Calculations with PBE in VASP 6.6.1 are used to find the biaxial strain in its plane at which GeBi2Te4 (single layer) has a mean nearest-neighbour distance of 3.0616 Å. A deviation of up to 0.0020 Å is accepted. The search is limited to the settings 0, +1, +2 and +3 %, since runs are possible there and nowhere else.

The first run, at 0 %, gives 3.0413 Å. The current result is too low, and stretching a crystal usually moves its atoms apart. The search therefore continues with +2 %, which gives 3.0615 Å. That lies within the tolerance around the target of 3.0616 Å. The search stops here.